**Adjusting the biaxial strain in the (010) plane to give Ni3IrRu4 (Fmm2) a chosen density**

Here I looked for the biaxial strain in the (010) plane that gives Ni3IrRu4 (Fmm2) a density of 13.04 g/cm³, allowing a deviation of 0.02 g/cm³. All runs used PBEsol in Quantum ESPRESSO 7.5. Keep in mind that we can only run the calculations at -3, -2, -1 and 0 %, so the answer has to be one of those settings.

The first run, at 0 %, gives 12.88 g/cm³. The current result is too low, and stretching a crystal usually lowers its density. Putting those two together, the next setting to try was -2 %. It gave 13.19 g/cm³. From the last two runs, a linear estimate gives about -1.0 %. Taking the nearest available setting, -1 %, the result is 13.03 g/cm³. That is close enough to 13.04 g/cm³, so no further runs were needed.